Which of 9 crystals of space group I-42m that contain arsenic has a lattice parameter a of 8.604 Å, within 0.020 Å? Candidates are run in turn with MACE-MPA-0 in MACE. The table below gives the mean atomic mass of every candidate, known in advance.

| candidate | mean atomic mass (u) |
|---|---|
| ZnBeSi2As4 | 53.8 |
| Ga3AlAs4 | 67.0 |
| Cu3AsSe4 | 72.7 |
| In4As3P | 89.4 |
| ZnBeSn2As4 | 76.4 |
| Al4As3P | 45.5 |
| Ga4Sb3As | 89.9 |
| Ga4As3P | 66.8 |
| Al4AsP3 | 34.5 |

The choice of candidates follows a trend seen earlier for crystals of space group I-42m that contain arsenic. Where the mean atomic mass is higher, the lattice parameter a is mostly larger as well.

The first candidate is Al4As3P. Its lattice parameter a comes out as 5.661 Å. The result is too low. Ga4Sb3As, with a higher mean atomic mass (89.9 u), follows and gives 8.607 Å. This is the crystal that was looked for, and the search ends.